A search among crystals of space group Cm for a given band gap

To identify which of 10 crystals of space group Cm has a band gap of 0.5 eV, within 0.1 eV, candidates are calculated singly with LDA in CP2K. Values of formation energy for all candidates are available from previous calculations:

| candidate | formation energy (eV/atom) |
|---|---|
| Al3GaS6 | -1.1207 |
| Mg2ZnCd2O5 | -1.8395 |
| GaIn4BP6 | -0.1157 |
| Hg4Se3S | -0.2097 |
| In3AsP2 | -0.2061 |
| Ga3AsP2 | -0.3790 |
| Mg3ZnS4 | -1.2955 |
| Ga5BP6 | -0.3610 |
| Al3AsP2 | -0.5815 |
| AlGaInAs3 | -0.3382 |

Earlier results for crystals of space group Cm show that a higher formation energy mostly comes with a smaller band gap. This trend guides the choice of candidates.

1. First, Al3AsP2 is calculated. Its band gap is 1.7 eV.
2. With the result too high, the search turns to a higher formation energy. GaIn4BP6, with -0.1157 eV/atom, gives 0.4 eV.

This matches the target within the tolerance, so this crystal is the one sought.